The question is at which share of Sc replaced by Pb the bulk modulus of ScS (rock salt) reaches 91.4 GPa, within 3.0 GPa. We answer it with PBEsol calculations in VASP. Only 0, 25, 50, 75 and 100 % are possible settings for a run here.

The first run, at 0 %, gives 110.8 GPa.

The first run used an end of the available range and gave a value above the target. Only settings on one side remain, so 50 % is run next. It gives 74.9 GPa.

A straight line through the last two runs reaches the target at about 27 %. The nearest available setting is 25 %, and it gives 89.7 GPa.

That is inside the tolerance. No further runs are needed.